We look for the biaxial strain in the (11-20) plane at which the band gap of BP (wurtzite) equals 0.80 eV, allowing a tolerance of 0.07 eV. The answer comes from calculations with PBE in PySCF. Before these calculations, the structures had been relaxed with another method, PBEsol. The runs were limited to -3.6, -2.4, -1.2 and 0 %, and any answer has to be chosen from among these settings.

At 0 %, the starting point, the result is 1.12 eV.

The search began at one boundary of the settings, where the value proved too high. Moving to the only side left, it tries −2.4 % and finds 0.63 eV.

The last two results, joined by a straight line, reach the target at about −1.6 %. Taking the nearest available setting, −1.2 %, gives 0.99 eV.

No available setting meets the target. Of the neighbouring settings −2.4 % and −1.2 %, whose results bracket 0.80 eV, neither is close enough, and −2.4 % comes nearest with 0.63 eV. Linear interpolation between them puts the target at about −1.8 %.